Which of 12 crystals that contain arsenic has an elastic constant C44 of 19.69 GPa, within 1.00 GPa? We calculate the elastic constant C44 for one candidate at a time, using PET-OMat-S in UPET. Earlier calculations give the volume per atom of each candidate. The table below lists these values.

| candidate | structure | volume per atom (Å³) |
|---|---|---|
| Al3Bi2As | P3m1 | 30.01 |
| Nb2InAsS4 | P-3m1 | 20.46 |
| AlGaInAs3 | P6_3mc | 25.59 |
| Al3AsP2 | P-4m2 | 21.72 |
| Ga6Sb3As2P | P3m1 | 26.35 |
| In2AgAsSe2 | I-4m2 | 29.24 |
| CdAs2O6 | P-31m | 11.64 |
| Al4GaSb2As3 | R3m | 26.09 |
| In4SbAs2P | R3m | 30.50 |
| B5Sb3As2 | R3m | 16.64 |
| BaCaLi2As2 | P-3m1 | 23.94 |
| Ga2AsP | R3m | 22.30 |

Earlier results for crystals that contain arsenic show that those with a larger volume per atom mostly have a lower elastic constant C44. We use this to guide the choice.

We start the search with BaCaLi2As2 and obtain 31.34 GPa. The value is above the target. We therefore choose Ga6Sb3As2P, which has a larger volume per atom of 26.35 Å³, and obtain 28.96 GPa. That is too high, so next we pick a crystal with a larger volume per atom: In2AgAsSe2, at 29.24 Å³. It gives 23.13 GPa. We are above the target, so the next crystal should have a larger volume per atom. Al3Bi2As fits, with 30.01 Å³, and gives 23.97 GPa. This is a setback. Al3Bi2As lands further from the target, contrary to the rule of thumb, which shows that the volume per atom is not the only factor. We keep searching. We are above the target, so the next crystal should have a larger volume per atom. In4SbAs2P fits, with 30.50 Å³, and gives 20.19 GPa. We are now within the tolerance, so this is the crystal the search was meant to find.